**Selecting from crystals of space group R3m that contain sulfur by density**

We search 10 crystals of space group R3m that contain sulfur for one with a density of 5.0 g/cm³ (to within 0.1 g/cm³), calculating candidates one by one with PET-OMAD-S+D3(BJ) in UPET.

The candidates and their known mean atomic mass are as follows.

| candidate | mean atomic mass (u) |
|---|---|
| Mg3CdSe3S | 56.79 |
| Sb2TeSeS | 96.43 |
| Mg5SeS4 | 32.87 |
| BiSbS3 | 85.38 |
| Cd5SeS4 | 76.93 |
| CdS | 72.23 |
| Sb2Te2S | 106.16 |
| As2Te2S | 87.42 |
| Mg2SeS | 39.91 |
| Bi2Te2S | 141.04 |

Among crystals of space group R3m that contain sulfur, a higher mean atomic mass has mostly gone with a higher density in earlier results. We use this to pick candidates. We start with Mg5SeS4, which gives 2.4 g/cm³. The value is too low, and Cd5SeS4, having a higher mean atomic mass of 76.93 u, is therefore examined. It gives 5.2 g/cm³. Drawing a straight line through the latest two results gives a mean atomic mass of about 73.78 u. We calculate CdS (72.23 u) and obtain 5.0 g/cm³. With this result the crystal meets the target of 5.0 g/cm³, and we stop after three runs.